We calculate the minimum direct gap of 9 crystals of space group C2 one by one with PW91 in VASP until one reaches 0.958 eV within 0.100 eV. All structures have already been relaxed with PBE, and we use them as they are.

The following table gives the known mean atomic mass for each candidate.

\begin{tabular}{lr}
\hline
candidate & mean atomic mass (u) \\
\hline
Si2SnCO8 & 26.2 \\
TiSi2CO8 & 20.3 \\
Ge6Te3Se2S & 84.0 \\
TiSi2O6 & 22.2 \\
CdHg5Te6 & 156.7 \\
Cu4SiCO6 & 32.5 \\
Si2GeCO8 & 22.4 \\
Si9Ge5 & 44.0 \\
CdHg5S6 & 109.0 \\
\hline
\end{tabular}

The choice follows a trend from earlier results for crystals of space group C2: where the mean atomic mass is higher, the minimum direct gap is mostly smaller.

First we calculate TiSi2O6 and obtain 4.171 eV. We are above the target and move to a higher mean atomic mass: Ge6Te3Se2S, at 84.0 u, yields 0.256 eV. To bring the value up, we take Si9Ge5, a crystal with a lower mean atomic mass of 44.0 u. The result is 0.953 eV. With this result the crystal matches 0.958 eV, and the search stops after three runs.